In this exercise, the Fermi velocity of 11 crystals of space group P3m1 is calculated one candidate at a time, using RPBE in GPAW, until one comes within 0.200 ×10⁵ m/s of 2.251 ×10⁵ m/s. Structural relaxation was done beforehand, with PBEsol.

We already know the mean atomic mass of all the candidates. The values are listed below.

| candidate | mean atomic mass (u) |
|---|---|
| TiVC | 36.9 |
| CuAgAuBi | 144.3 |
| TiWC | 81.2 |
| PdPtSnSb | 135.5 |
| TaVCN | 64.5 |
| AuBiSe2 | 141.0 |
| CoCuAgBi | 109.8 |
| AuBiTe2 | 165.3 |
| AuBiS2 | 117.5 |
| TiTaC | 80.3 |
| TaNbN | 96.0 |

Previous work on crystals of space group P3m1 shows that a higher mean atomic mass mostly comes with a higher Fermi velocity, which gives us a sensible order in which to try the candidates. For AuBiSe2, the first candidate, the calculated Fermi velocity is 4.477 ×10⁵ m/s. The result is above the target, so we move to a crystal with a lower mean atomic mass. We choose CoCuAgBi (109.8 u), which gives 2.563 ×10⁵ m/s. From a straight line through the two most recent results, we need a mean atomic mass of about 104.7 u. TaNbN, with 96.0 u, is the closest of the remaining candidates and gives 6.429 ×10⁵ m/s. This result for TaNbN goes against the rule of thumb, moving away from the target. The mean atomic mass is evidently not the only factor, so the search goes on. To bring the value down, we pick a crystal with a lower mean atomic mass: TiVC, at 36.9 u. This gives 2.163 ×10⁵ m/s. The target of 2.251 ×10⁵ m/s is met within the tolerance, so this is the crystal we wanted.